### Strain along [0001] under uniaxial stress and the volume per atom of Ge7Pb (P3m1)

We search for the strain along [0001] under uniaxial stress that brings the volume per atom of Ge7Pb (P3m1) to 26.19 Å³ within 0.03 Å³, using PBE in VASP. The available runs cover -2, -1, 0, +1 and +2 % and no settings in between.

Starting at 0 %, the result is 26.04 Å³.

The current result is too low, and stretching a crystal usually gives it more volume. The search therefore tries +1 % next and obtains 26.20 Å³. This lies within the tolerance around the target of 26.19 Å³, so the search stops after two runs.